At which pressure does K2NaBiF6 (P4/mmm) have a volume per atom of 18.0 Å³? A deviation of up to 0.1 Å³ is accepted. The search uses PBEsol calculations run in GPAW. Calculations can be performed at 0, 1.5, 3 and 6 GPa and at no other setting.

The first run is made at 0 GPa. It gives 18.7 Å³. The current value is too high. It is known that pressure lowers the volume per atom. The next setting is chosen on that basis. The run uses 3 GPa. It gives 17.4 Å³. A linear estimate from the last two runs gives about 1.6 GPa. The closest setting available is 1.5 GPa. The run there gives 18.0 Å³. This value is within the tolerance around the target of 18.0 Å³. The search is complete after three runs.

Below, the runs are listed in the order in which they were carried out.

```
pressure (GPa)  volume per atom (Å³)
0                               18.7
3                               17.4
1.5                             18.0
```